The target is a mean nearest-neighbour distance of 2.327 Å for CoNi2PdSi8 (Cm), within 0.001 Å. The setting to vary is the biaxial strain in the (010) plane. Each run uses PBEsol in Quantum ESPRESSO. The choice of setting is limited to -0.8, 0, +0.8 and +1.6 %.

Start at +1.6 %. The result is 2.336 Å. The result is too high. Recall that stretching a crystal usually moves its atoms apart. We therefore try +0.8 % and get 2.327 Å. This is within the tolerance. The search ends.